## A survey of crystals that contain magnesium in search of a wanted elastic constant C12

The question here is which of 16 crystals that contain magnesium has an elastic constant C12 of 42.6 GPa, within 4.0 GPa. The elastic constant C12 is calculated with PBE in the unnamed plane-wave code, one candidate at a time.

Earlier calculations give the formation energy for every candidate, as listed in the following table.

```
candidate       structure  formation energy (eV/atom)
MgZnSi2O6              R3                      −2.401
MgHfO3             P4/mbm                      −2.798
Mg3Cd3Se5S           P3m1                      −0.950
Mg6TeSe4S            P3m1                      −1.207
MgSnN2                R3m                      −0.199
LaMgBiSb           P4/nmm                      −0.705
Mg2TeSe             P-6m2                      −0.997
Mg6Zn2BN           P4/mmm                      −0.017
Li2MgSb            P4/mmm                      −0.431
MgZnO2               P3m1                      −2.024
MgCd2O3              P3m1                      −1.491
MgBe3O4             I-42m                      −2.607
MgAuSn       half-Heusler                      −0.449
MgHfTlAg            F-43m                       0.047
Mg4Si3SnN8           P3m1                      −0.653
Mg4SiSn3As8          P3m1                      −0.234
```

Earlier results help here. Among crystals that contain magnesium, those whose formation energy is higher mostly have an elastic constant C12 that is lower, and this guides the choice.

The search opens with MgZnO2, whose elastic constant C12 is 99.9 GPa. The value lies above the target, so the next candidate should have a higher formation energy. We choose LaMgBiSb (−0.705 eV/atom) and obtain 36.2 GPa. The last two results, taken along a straight line, point to a formation energy of about −0.838 eV/atom. Among those left, Mg3Cd3Se5S with −0.950 eV/atom is nearest, and it gives 38.1 GPa. From a linear estimate based on the last two candidates, a formation energy of about −1.530 eV/atom should meet the target. The nearest remaining crystal is MgCd2O3, with −1.491 eV/atom, and its result is 70.3 GPa. A straight line through the last two results puts the target at a formation energy of about −1.026 eV/atom. Of the remaining candidates, Mg2TeSe comes nearest with −0.997 eV/atom, and it gives 39.7 GPa. It matches the target of 42.6 GPa, and the search stops with this crystal.